**How the share of In replaced by Al changes the lattice parameter c of InN (wurtzite)**

We want the lattice parameter c of InN (wurtzite) to equal 5.54 Å, within 0.04 Å. The setting we vary is the share of In replaced by Al. Each run is a PBEsol calculation in VASP 6.6.1. Only the following settings can be chosen for a run: 0, 25, 50, 75 and 100 %.

Let us start with 0 %. The result is 5.72 Å. The first run sat at one end of the range of settings, and its result came out too high. That leaves settings on one side only. The next run, at 25 %, gives 5.56 Å. The target is reached at 25 %. The calculated value there is 5.56 Å. We used two runs in total.